**Finding a target density of states near the Fermi level among crystals of space group Cmmm**

This entry searches 11 crystals of space group Cmmm for a density of states near the Fermi level of 0.45 states/eV per atom, within 0.04 states/eV per atom. Each candidate is calculated in turn with rev-vdW-DF2 in VASP. Earlier calculations provide these values of the mean nearest-neighbour distance:

| candidate | mean nearest-neighbour distance (Å) |
|---|---|
| Ta5W | 2.810 |
| ZrTaCo4Si4 | 2.343 |
| TlAuH4 | 1.873 |
| Ta5V | 2.773 |
| YAuH4 | 1.787 |
| W2O5 | 1.914 |
| GaAuH4 | 1.609 |
| NbWO4 | 2.004 |
| LiFeH4 | 1.640 |
| NaFeH4 | 1.701 |
| AuBiH4 | 1.871 |

The choice is guided by earlier results for crystals of space group Cmmm. In these, a larger mean nearest-neighbour distance mostly comes with a higher density of states near the Fermi level.

The first run is for TlAuH4. Its density of states near the Fermi level is 0.08 states/eV per atom.

Too low. ZrTaCo4Si4 is chosen next for its larger mean nearest-neighbour distance of 2.343 Å. The result is 0.48 states/eV per atom.

The crystal meets the target. No further candidates are needed.